Finding the biaxial strain in the (0001) plane at which In2AsP (R3m) reaches a chosen in-plane stress

The question here is at which biaxial strain in the (0001) plane the in-plane stress of In2AsP (R3m) reaches 2.931 GPa, within 0.300 GPa. Calculations with PET-OMAD-S in UPET answer it. Since the calculations can only be done at -2.4, -1.2, +1.2 and +2.4 %, the question really comes down to which of these settings gets closest.

At -2.4 %, the starting point, the result is -3.113 GPa. The current result is too low, and more stretching needs more tensile stress. Putting those two together, the next setting to try was +1.2 %. It gave 1.437 GPa. The last two points, joined by a straight line, hit the target at about +2.4 %. The nearest setting to that is +2.4 %, which comes out at 2.734 GPa. This is close enough to the target of 2.931 GPa, and the search ends after three runs.